We seek the biaxial strain in the (0001) plane at which Co3IrSi4 (R3) has a density of 8.90 g/cm³, to within 0.02 g/cm³. The answer comes from PBE calculations run in VASP 6.6.1. No settings other than -3, -2, -1 and 0 % can be run.

The search begins at 0 %, which yields 8.59 g/cm³. So far the value is too low. The relevant fact is that stretching a crystal usually lowers its density. Accordingly, -1 % is tried next. Its result is 8.69 g/cm³. The last two runs define a straight line that meets the target at roughly -3.1 %. The setting -3 % lies closest to this. It gives 8.89 g/cm³. The target of 8.90 g/cm³ is thus met within the tolerance. The search ends after three runs.